The question addressed by these PBEsol calculations in the unnamed code is at which pressure the lattice parameter b of Pd5Si3Ge2 (C2/m) equals 3.8479 Å, within a tolerance of 0.0020 Å. Only the settings 0, 2, 4 and 6 GPa were available for the runs.

We start at 0 GPa, where the calculation yields 3.8762 Å.

At this point the result is too high. It is known that pressure usually shortens the lattice parameters. This points the search toward 2 GPa, where the value is 3.8610 Å.

A linear estimate from the last two results places the target near 3.7 GPa, so the next run is at 4 GPa, the closest available setting. It yields 3.8476 Å.

Since this falls within the tolerance, the search is finished.